Which of 10 crystals of space group P3m1 that contain nitrogen has a band gap of 1.6 eV, within 0.1 eV? The band gap is calculated for one candidate at a time with WC in FLEUR. All structures are those obtained by prior relaxation with PBEsol.

The candidates, with their known mean atomic mass:

| candidate | mean atomic mass (u) |
|---|---|
| Al5GaN6 | 24 |
| ScAlB2N4 | 19 |
| YScGaN3 | 41 |
| TiVMoN3 | 39 |
| AlIn2AsN2 | 60 |
| YScInN3 | 48 |
| HfTaCN | 96 |
| YAlInN3 | 45 |
| ScAl2InN4 | 34 |
| WMoN2 | 77 |

In earlier results for crystals of space group P3m1 that contain nitrogen, those with a higher mean atomic mass mostly showed a smaller band gap. Candidates are chosen with this in mind.

The first calculation, of AlIn2AsN2, yields 0.0 eV. To raise the result, Al5GaN6, with a lower mean atomic mass of 24 u, is calculated next: 3.4 eV. The value is too high. YAlInN3 is calculated next, because its mean atomic mass of 45 u is higher. The result is 1.5 eV. This meets the target of 1.6 eV within the tolerance, so the crystal is the one looked for.